**Pressure and the lattice parameter c of TaN (WC type)**

The aim is to find the pressure at which the lattice parameter c of TaN (WC type) reaches 2.8537 Å, within 0.0010 Å. This is determined by calculations with PBEsol in GPAW. The setting can take only the values 0, 3, 6, 9 and 12 GPa, and no others are available for calculation.

Starting at 6 GPa, the calculation gives 2.8601 Å. At this stage the result was too high. It is known that pressure usually shortens the lattice parameters. Accordingly, the search moved to 12 GPa, where the calculated value was 2.8477 Å. The straight line through the two most recent points crosses the target at about 9.1 GPa. A run at 9 GPa, the nearest available setting, gives 2.8538 Å. This result lies within the tolerance, and the search ended.